## Which strain along [010] under uniaxial stress brings MnFe2Pt (Pmm2) to the wanted density

I searched for the strain along [010] under uniaxial stress at which the density of MnFe2Pt (Pmm2) is 11.136 g/cm³, give or take 0.007 g/cm³, using PBE in the unnamed plane-wave code. Runs are possible at -3, -1.5, 0, +1.5 and +3 % and at no setting in between.

The first run, at 0 %, gave 11.182 g/cm³. With the current value too high, and given that stretching a crystal usually lowers its density, the sensible next step was +3 %. It produced 11.101 g/cm³. From a linear estimate through the last two runs, the target should be at about +1.7 %. At +1.5 %, the nearest available setting, the result was 11.134 g/cm³. With that, the target of 11.136 g/cm³ is met within the tolerance, and the search is done.